## Screening crystals of the Cu3Au type for a chosen value of elastic constant C11

The question is which of 8 crystals of the Cu3Au type reaches an elastic constant C11 of 171.21 GPa within 4.00 GPa. Each candidate gets its own PET-MAD-S 1.6 calculation in UPET.

Earlier calculations give the following mean nearest-neighbour distance for the candidates:

| candidate | mean nearest-neighbour distance (Å) |
|---|---|
| BaIn3 | 3.5297 |
| MgCd3 | 3.1034 |
| ZrZn3 | 2.8514 |
| Cd3Pd | 2.9762 |
| SrBi3 | 3.5691 |
| LaPd3 | 2.9684 |
| AlCu3 | 2.5777 |
| Al3Cu | 2.7375 |

Earlier results for crystals of the Cu3Au type show that those with a larger mean nearest-neighbour distance mostly have a lower elastic constant C11. I use this to guide the choice.

The first candidate is SrBi3, and its elastic constant C11 comes out as 51.17 GPa. Too low, so I move to a smaller mean nearest-neighbour distance and pick Al3Cu (2.7375 Å). The result is 169.95 GPa. This is the crystal I was looking for.